Which thickness of a film with (001) faces gives AlCo (C2/m) a mean nearest-neighbour distance of 2.4657 Å, within 0.0006 Å? Runs with PET-OMat-S in UPET settle the question. Calculations are available only at the following settings: 3.9, 7.8, 11.6 and 15.5 Å.

The first run, at 7.8 Å, gives 2.4638 Å. This is too low, and one run does not show which way to go. A second run at 15.5 Å gives 2.4674 Å. The target lies between the results at 7.8 Å and 15.5 Å, so the next run is at 11.6 Å. It gives 2.4660 Å. With this value inside the tolerance, the search is complete after three runs.

The complete sequence of runs is summarised below.

| thickness (Å) | mean nearest-neighbour distance (Å) |
|---|---|
| 7.8 | 2.4638 |
| 15.5 | 2.4674 |
| 11.6 | 2.4660 |